## Reaching a target basal-plane lattice thermal conductivity at 300 K in GaAlAs2 (P3m1) by adjusting the pressure

The question is at which pressure the basal-plane lattice thermal conductivity at 300 K of GaAlAs2 (P3m1) reaches 36.84 W/(m K), within 0.50 W/(m K). Calculations with PET-OMat-S+D3(BJ) in UPET 0.3.1 are used to answer it. No settings other than 0, 2, 4 and 8 GPa can be run.

The first setting tried is 0 GPa. It gives 38.00 W/(m K). The opening run, at an outermost setting, returned a value above the target. All remaining candidates lie on one side of it. The search continues with 2 GPa, which gives 36.73 W/(m K). This meets the target of 36.84 W/(m K) within the tolerance. Two runs were needed in total.